Finding the biaxial strain in the (0001) plane at which In4Sb2AsP (P3m1) reaches a target mean nearest-neighbour distance

For In4Sb2AsP (P3m1), which biaxial strain in the (0001) plane brings the mean nearest-neighbour distance to 2.695 Å? We accept a result within 0.001 Å. Calculations are done with PBE, using CP2K. The available settings are -2.25, -1.5, -0.75 and 0 %. No other values can be run.

At -1.5 %, the first run gives 2.704 Å. The current result is too high. We know that stretching a crystal usually moves its atoms apart. So we move to -2.25 %. The result there is 2.695 Å. This meets the target of 2.695 Å. The search took two runs.